The biaxial strain in the (0001) plane that brings the density of Gd2O3 (P-3m1) to 8.61 g/cm³ ± 0.01 g/cm³ is sought, using PBEsol in VASP 6.6.1. Runs are possible only at -1, 0, +1 and +2 %.

At −1 %, the result is 8.75 g/cm³. The value is too high. Since stretching a crystal usually lowers its density, the next run uses 0 %, which gives 8.68 g/cm³. A linear estimate from the last two runs puts the target at about +1.0 %. The run at +1 %, the closest setting, gives 8.61 g/cm³. This is close enough to 8.61 g/cm³. The search is complete.